Using MACE with MACE-MPA-0, I determine which of 12 crystals that contain strontium has an elastic constant C33 of 84.86 GPa, to within 7.00 GPa, by calculating one candidate after another. For each candidate the formation energy is available from earlier calculations and is listed here.

```
candidate,structure,formation energy (eV/atom)
BaSrHfPbO6,P4_2/mmc,-2.6574
SrCu3AuSb2,R3m,-0.2501
SrMgO2,P4/mmm,-2.5029
BaSrTaSnO6,P4/mmm,-2.6925
SrCaCl4,R-3m,-2.5427
SrMgCuAs2,P3m1,-0.6595
SrCeO3,P3m1,-3.2688
SrMgCuP2,P3m1,-0.6883
SrHfSi3O9,P-6c2,-3.2292
Sr3Zr2RuO9,P4/mmm,-2.8570
SrTaNiAs2,I-4m2,-0.6516
SrCaRh3O8,R3m,-1.6166
```

I guide the choice by a trend seen in earlier results for crystals that contain strontium: those with a higher formation energy mostly have a lower elastic constant C33.

1. My first calculation is for SrCaRh3O8. It gives 132.38 GPa.
2. Since the result exceeds the target, I choose SrMgCuP2, with a higher formation energy of −0.6883 eV/atom. It yields 114.17 GPa.
3. Too high. The next candidate has a higher formation energy: SrCu3AuSb2 (−0.2501 eV/atom). The result is 82.50 GPa.

The result is close enough to 84.86 GPa, so this crystal is my answer.